Among 8 crystals that contain tungsten, the search looks for one with a band gap of 0.82 eV, within 0.01 eV. Each candidate is calculated separately with vdW-DF-cx in Quantum ESPRESSO 7.5. The crystal structures were relaxed beforehand with a different method, rev-vdW-DF2. Already known for every candidate is the mean atomic mass, listed here:

```
candidate    structure  mean atomic mass (u)
WMo3Te8          P-6m2                124.37
WS2           P6_3/mmc                 82.65
W3MoTeSe2S5         Pm                 91.11
W4Te7Se           P3m1                142.29
W3MoSe8           Pmm2                106.60
ReWTe4           P-6m2                146.74
W3MoSe3S5           Pm                 87.06
W3MoTe8          P-6m2                139.02
```

In crystals that contain tungsten, the band gap is mostly smaller when the mean atomic mass is higher, as earlier results show. The search uses this trend to pick candidates.

For ReWTe4, the first candidate, the result is 0.00 eV. With the value too low, WS2 follows, with a lower mean atomic mass of 82.65 u. It yields 0.97 eV. Linear estimate from the last two results: a mean atomic mass of about 92.56 u. Nearest candidate left: W3MoTeSe2S5, with 91.11 u, giving 0.82 eV. With this value inside the tolerance, the crystal is the one sought, and the workflow finishes after three runs.